Among 14 crystals that contain arsenic, which one comes to a shear modulus of 22.6 GPa, within 1.0 GPa? To find out, PET-MAD-S 1.6 calculations are run in UPET 0.3.1, one crystal at a time. From previous calculations, the formation energies of the candidates are:

| candidate | formation energy (eV/atom) |
|---|---|
| Al2InSb2As (I-4m2) | −0.3187 |
| SrZrAs2 (R-3m) | −1.3906 |
| Ga2InAsP2 (P3m1) | −0.4016 |
| ZnBeSn2As4 (I-4) | −0.2559 |
| In4Sb3As (P-4m2) | −0.2592 |
| AlGa5As2N4 (P3m1) | −0.3364 |
| Ga4SbAs2P (P3m1) | −0.3612 |
| Ga4In4As3P5 (P1) | −0.4064 |
| In6Sb2As2PN (Cm) | −0.1643 |
| CuAsS2 (Pnma) | −0.2459 |
| Al5SbAsP3 (R3m) | −0.5689 |
| Al3GaSbAs3 (Pm) | −0.4694 |
| Al5Sb3As2 (I-4m2) | −0.3747 |
| Mg6BiSbAs2 (Fmm2) | −0.5537 |

For crystals that contain arsenic, earlier results suggest that formation energy and shear modulus move in opposite directions: a higher formation energy usually means a lower shear modulus. This is how the candidates are chosen. First calculated: Mg6BiSbAs2, giving 25.9 GPa. That is above the target, so the next candidate has a higher formation energy: Al3GaSbAs3, at −0.4694 eV/atom. It gives 36.7 GPa. For Al3GaSbAs3 the value went the wrong way. This shows that formation energy is only a rough guide, and the search continues. Since the value lies above the target, we take CuAsS2, whose formation energy is higher at −0.2459 eV/atom. Its result is 21.1 GPa. A linear estimate through the last two points gives a formation energy of about −0.2674 eV/atom. The remaining crystal closest to that is In4Sb3As, at −0.2592 eV/atom. It comes out at 22.4 GPa. This crystal is the one that was looked for, so the search stops here.